We set out to find which biaxial strain in the (0001) plane gives WS2 (P6_3/mmc) a mean nearest-neighbour distance of 2.406 Å, within 0.002 Å, by calculating with LDA in GPAW. The calculations can only be run at a fixed set of settings, however: -3, -1.5, 0, +1.5 and +3 %.

We begin at 0 %, which yields 2.385 Å. Because stretching a crystal usually moves its atoms apart, a value that is too low points towards +1.5 %. Running that setting yields 2.394 Å. If the last two results are joined by a straight line, the target lies at about +3.5 %. The nearest setting available, +3 %, gives 2.405 Å. The result is within the tolerance, so the search finishes after three runs.